Crystals that contain indium screened by Debye temperature

Question: which of the 9 crystals that contain indium has a Debye temperature of 109.2 K, within 8.0 K? The Debye temperature is calculated with PET-OMat-S in UPET 0.3.1, one candidate at a time. Earlier calculations give the following values of mean nearest-neighbour distance for the candidates.

```
candidate           mean nearest-neighbour distance (Å)
MnAlInNi (P4mm)                                   2.582
InBi2N3 (P-3m1)                                   2.485
InAs (zinc blende)                                2.681
Al3Ga2InSb6 (P3m1)                                2.715
In3Au7 (C2)                                       2.881
Al4InAs2P3 (R3m)                                  2.417
In6Sb5P (P-4m2)                                   2.811
In2TlP3 (I-4m2)                                   2.594
YAlIn2N4 (Cmmm)                                   2.214
```

Earlier results for crystals that contain indium show that those with a larger mean nearest-neighbour distance mostly have a lower Debye temperature. This guides the choice among the candidates.

The first candidate is InBi2N3. Its Debye temperature: 305.6 K.

Above the target, so the choice moves to a larger mean nearest-neighbour distance. In6Sb5P (2.811 Å) gives 194.1 K.

Since the last result is too high, the next candidate has a larger mean nearest-neighbour distance: In3Au7, at 2.881 Å, giving 112.1 K.

This meets the target of 109.2 K, so the search ends with this crystal.